A search among crystals that contain arsenic for a prescribed elastic constant C13

Calculations with PBEsol in VASP are used to identify which of 8 crystals that contain arsenic has an elastic constant C13 of 31.5 GPa, within 1.0 GPa. The candidates are treated one at a time. For each candidate, the mean nearest-neighbour distance has been obtained in earlier calculations. These values are as follows.

```
candidate	mean nearest-neighbour distance (Å)
ZnGeAs2 (I-42d)	2.4405
SrMg2As2 (P-3m1)	2.7701
Al3As2N (I-4m2)	2.2125
InBAsN (P3m1)	1.8407
BaCuAs (P-6m2)	2.7643
K2Be2SbAs (P-6m2)	2.7085
Ga3In2As4P (R3m)	2.4578
Ga2BiAs (P3m1)	2.5339
```

Earlier results for crystals that contain arsenic show that those with a larger mean nearest-neighbour distance mostly have a lower elastic constant C13. This guides the choice of candidates.

The search begins with K2Be2SbAs, which gives 8.3 GPa. As the value falls short of the target, the next candidate is chosen with a smaller mean nearest-neighbour distance. This is ZnGeAs2 (2.4405 Å), which yields 50.4 GPa. A straight line through the last two results puts the target at a mean nearest-neighbour distance of about 2.5608 Å. Of those left, Ga2BiAs comes nearest (2.5339 Å), and it gives 25.3 GPa. A straight line through the last two results puts the target at a mean nearest-neighbour distance of about 2.5108 Å. Ga3In2As4P comes nearest among those left, at 2.4578 Å. It gives 34.1 GPa. After four runs, no crystal satisfying the criterion has been found. The results obtained and the rule that directed the search indicate a mean nearest-neighbour distance in the range from 2.4578 Å to 2.5339 Å for the wanted crystal. No candidate that has not yet been tried lies in this range. The nearest value recorded is 34.1 GPa, for Ga3In2As4P.